Tuning the mean nearest-neighbour distance of Sr2ZnN2 (I4/mmm) by biaxial strain in the (001) plane

Which biaxial strain in the (001) plane gives Sr2ZnN2 (I4/mmm) a mean nearest-neighbour distance of 2.1017 Å, within 0.0009 Å? Runs with vdW-DF-C09 in SIESTA 5.4.2 settle it. Calculations can be done at 0, +0.75, +1.5 and +2.25 % and at no other setting.

The search starts at 0 %, with a result of 2.1138 Å. Starting at the extreme setting left a value that is too high. Every remaining setting lies on one side. The next run uses +1.5 % and gives 2.1036 Å. The direction holds, so the next run continues to +2.25 %. It gives 2.0991 Å. The search ends without a match. The target of 2.1017 Å falls between the results for +1.5 % and +2.25 %, which are adjacent settings, and both miss the tolerance. +1.5 % comes closest at 2.1036 Å. Linear interpolation puts the target near +1.82 %.